Which of 13 crystals that contain strontium has a volume per atom of 19.592 Å³, within a tolerance of 0.600 Å³? To answer this, the volume per atom of individual candidates is calculated in turn with LDA in GPAW 26.7.0.

For all candidates, the mean atomic mass is known in advance and is given below.

| candidate | mean atomic mass (u) |
|---|---|
| SrAl4 (I4/mmm) | 39.11 |
| SrPbAsI (Pmm2) | 124.16 |
| Ba2Sr4SnPbO2 (P-4m2) | 98.30 |
| BaSrTi2O6 (P4/mmm) | 41.67 |
| Ba3SrLi4P4 (C2/m) | 54.27 |
| SrScGeH (P-6m2) | 51.55 |
| SrO (rock salt) | 51.81 |
| Sr2TiMnS6 (Fm-3m) | 47.04 |
| SrO (P4/nmm) | 51.81 |
| SrPd (Cmcm) | 97.02 |
| SrS (rock salt) | 59.84 |
| SrCaTi2O6 (P4/mmm) | 31.94 |
| Sr2NbAlO6 (P4/mmm) | 39.11 |

Earlier results for crystals that contain strontium show that those with a higher mean atomic mass mostly also have a larger volume per atom. This tendency guides the choice of candidates here.

Starting with SrCaTi2O6, the calculated volume per atom is 11.288 Å³. Since the result falls short of the target, the next candidate is chosen with a higher mean atomic mass. This is SrS, with a mean atomic mass of 59.84 u, and its calculation yields 25.858 Å³. A linear estimate from the last two results puts the target near a mean atomic mass of 47.84 u. The closest remaining candidate is Sr2TiMnS6 (47.04 u), which yields 19.334 Å³. This crystal is therefore the one that was sought, and the search ends after three runs.